Using PBE in GPAW 26.7.0, I searched for the strain along [010] under uniaxial stress at which YTaNbAlO8 (P2) has an effective hole mass of 1.802 mₑ, within 0.007 mₑ. The answer has to come from runs at -1, 0, +1 and +2 %, as I cannot run at any other setting.

My first run was at 0 %, and the result is 1.889 mₑ.

This is above the target. To learn which way to go, I made a second run at +1 % and obtained 1.845 mₑ.

Taking the last two runs and joining them by a straight line gives about +2.0 % for the target. Running +2 %, the closest available, gives 1.802 mₑ.

That result lies close enough to the target of 1.802 mₑ, and the search stops after three runs.

All runs are collected in the following table in the order in which they were carried out.

| strain (%) | hole mass (mₑ) |
|---|---|
| 0 | 1.889 |
| 1 | 1.845 |
| 2 | 1.802 |